For HfS2 (CdI2 type), the aim is a band gap of 1.01 eV, within 0.01 eV, by adjusting the number of layers. Each run is calculated with PBE+D3(BJ) in GPAW 26.7.0. Runs could be performed at 1, 2, 3 and 5 layers and at no other settings.

At 3 layers, the first run yields 1.09 eV. The value is too high, but one run cannot show the direction. A second run at 1 layer gives 1.21 eV. The last step led away from the target, and the run at 5 layers, on the other side, yields 1.00 eV. The result meets the target of 1.01 eV within the tolerance, so the search stops here.